Among 13 crystals of space group C2/m that contain sulfur, I searched for one with a band gap within 0.1 eV of 2.3 eV, calculating the candidates one at a time with HSE06 in VASP. I had relaxed the crystal structures with PBE before these calculations. I already had the mean atomic mass for each candidate, as given below.

```
candidate  mean atomic mass (u)
Pb5TeS4                   129.2
TiPt2SnS8                  67.8
Sn2Pb3S5                  101.9
MnGeS2                     47.9
TaPb2BiS6                  99.7
NaPS3                      30.0
Ba2YCu5S6                  62.4
HfZnTl2S4                  97.6
HfMo2SnS8                  62.1
Zr2HfTiS8                  55.4
KPS3                       33.3
AgPS3                      47.0
Zr2TiSnS8                  50.5
```

For crystals of space group C2/m that contain sulfur, earlier results indicate that a higher mean atomic mass mostly goes with a smaller value of band gap, and I chose the candidates with this in mind.

My first calculation was for Ba2YCu5S6. The result is 1.9 eV. The result lies below the target, so the next candidate was MnGeS2, with a lower mean atomic mass of 47.9 u. Its result is 1.3 eV. Against the rule of thumb, MnGeS2 took the result further from the target. The mean atomic mass alone does not decide the outcome, and the search goes on. Since the result is too low, the next candidate has a lower mean atomic mass. I chose NaPS3 (30.0 u), which gives 3.0 eV. A straight line through the last two results puts the target at a mean atomic mass of about 37.4 u. Of the remaining candidates, KPS3 comes nearest, at 33.3 u. It gives 2.9 eV. Since the result is too high, the next candidate has a higher mean atomic mass. I chose AgPS3 (47.0 u), which gives 2.3 eV. I therefore take this crystal as the answer to the search, after five runs in total.